Among 10 crystals of space group P1, one with a band gap of 1.5 eV, within 0.1 eV, is sought. The band gap is obtained with PBE in GPAW 26.7.0, one candidate per run. The calculations use geometries relaxed earlier with PBEsol.

The following table gives the known mean atomic mass of each candidate.

```
candidate    mean atomic mass (u)
AlGa2In2As5                    77
AlGaIn2S6                      52
Al3Ga2InN6                     35
Si2Bi3PO14                     47
TaNbTe5Se3                    115
AuPtGe5Sn3                    111
ZrHf3O8                        63
Si4Ge4SnPb3                    95
Si10Ge5C                       41
AlGaIn2Se6                     80
```

The candidates are crystals of space group P1. For such crystals of space group P1, earlier results link a higher mean atomic mass with a smaller band gap in most cases. The choice relies on this link. The search starts with Al3Ga2InN6, which gives 2.4 eV. To bring the value down, AlGaIn2S6 is calculated next, with a higher mean atomic mass of 52 u. It yields 1.5 eV. This is within the tolerance. The search ends after two runs with this crystal.